Question: at which pressure does the density of NbWMo2S8 (Pmm2) reach 6.2 g/cm³, within 0.1 g/cm³? Answered with PBE+D3(BJ) calculations in VASP. The available settings are 0, 1.5, 3 and 6 GPa, and no runs can be made at other values.

Run 1 at 0 GPa yields 5.7 g/cm³.
The last result is too low, and pressure raises the density. The next run therefore uses 1.5 GPa and gives 5.9 g/cm³.
A straight line through the last two runs reaches the target at about 3.7 GPa. Nearest available setting: 3 GPa, giving 6.0 g/cm³.
Drawing a straight line through the last two results gives about 6.0 GPa. 6 GPa is the nearest setting and yields 6.2 g/cm³.
That lies close enough to the target of 6.2 g/cm³, and the search stops here after four runs.

The full set of runs follows, in order of execution.

| pressure (GPa) | density (g/cm³) |
|---|---|
| 0 | 5.7 |
| 1.5 | 5.9 |
| 3 | 6.0 |
| 6 | 6.2 |